Tuning the band gap of MoTe2 (P6_3/mmc) by number of layers

Exercise: at which number of layers does the band gap of MoTe2 (P6_3/mmc) reach 1.37 eV, within 0.03 eV? Calculations with HSE06@PBE in GPAW answer this. The geometries come from an earlier relaxation with another method, rev-vdW-DF2. Runs are possible only at 1, 2, 3 and 4 layers.

A first run at 3 layers yields 1.23 eV.

The value is below the target, but one point gives no direction. A second run at 2 layers gives 1.37 eV. Close enough to 1.37 eV, within the tolerance. Done.